### Progress report: biaxial strain in the (100) plane and the volume per atom of HfSnTe2Se2 (Pm)

This part concerns HfSnTe2Se2 (Pm). Using r2SCAN+D3(BJ) calculations in VASP 6.6.1, I search for the biaxial strain in the (100) plane at which its volume per atom is 28.5 Å³, give or take 0.1 Å³. I have set up calculations at -2.4, -1.2, 0, +1.2 and +2.4 % only. Settings between these values are not possible.

I started at 0 %, which gives 29.5 Å³. The value so far was too high. Since stretching a crystal usually gives it more volume, I moved to -1.2 %, on the side this points to, and obtained 29.0 Å³. The linear estimate from the last two runs is about -2.4 %. At -2.4 %, the nearest setting I can use, the result is 28.6 Å³. This meets the target within the tolerance, so I concluded the search after three runs.